Which of 12 films that contain aluminium has a band gap of 1.1 eV, within 0.1 eV? The band gap is calculated for one candidate at a time, with PBEsol in the unnamed plane-wave code.

Earlier calculations give the mean nearest-neighbour distance of each candidate. The table lists these values.

| candidate | crystal structure | film | mean nearest-neighbour distance (Å) |
|---|---|---|---|
| Al3InN4(11-20) | P3m1 | 6.4 Å | 1.86 |
| Al2GaAs2P(11-20) | P3m1 | 4.0 Å | 2.35 |
| Al4Co3Ni2Ru3(100) | P2/m | 6.1 Å | 2.43 |
| Al6Ni5Cu4Ru5(110) | – | 10 Å, Cu at the surface | 2.46 |
| AlCu(11-20) | R-3m | 8.2 Å | 2.53 |
| AlGa3As2P2(010) | Cm | 9.8 Å | 2.36 |
| AlN(110) | zinc blende | 12.4 Å | 1.86 |
| ScAlN2(110) | P4/mmm | 4.3 Å | 2.04 |
| AlGaO3(010) | Cc | 5.6 Å | 1.72 |
| La2Al2I(11-20) | P6_3/mmc | 8.7 Å | 2.95 |
| Th2AlCu3(10-11) | – | 10 Å, Al at the surface | 2.64 |
| BaAlGeF(101) | P4/nmm | 3.9 Å | 2.51 |

For films that contain aluminium, earlier results link the mean nearest-neighbour distance and the band gap. A larger mean nearest-neighbour distance mostly means a smaller band gap. The choice of candidates follows this rule.

The search begins with Al4Co3Ni2Ru3(100). Its band gap is 0.0 eV. The value falls short of the target. ScAlN2(110), whose mean nearest-neighbour distance is smaller at 2.04 Å, is calculated next. It gives 1.1 eV. This matches the target of 1.1 eV. The search stops with this crystal.